## Finding the share of Ge replaced by Si that gives MgGeN2 (P3m1) a set lattice parameter c

The task is to set the share of Ge replaced by Si so that the lattice parameter c of MgGeN2 (P3m1) is 5.2688 Å, give or take 0.0050 Å. We use PBEsol calculations in VASP. Only the following settings are possible for the runs: 0, 33.3, 66.7 and 100 %.

We begin with a run at 0 %. It gives 5.3691 Å. The search started at one end of the range, and the result was too high. That leaves only the settings on one side. I chose 33.3 % for the next run. The result was 5.3324 Å.

A linear estimate from the last two runs gives about 91 %. The closest setting we have is 100 %. The run there gives 5.2716 Å. This result is within the tolerance. The search took three runs in total.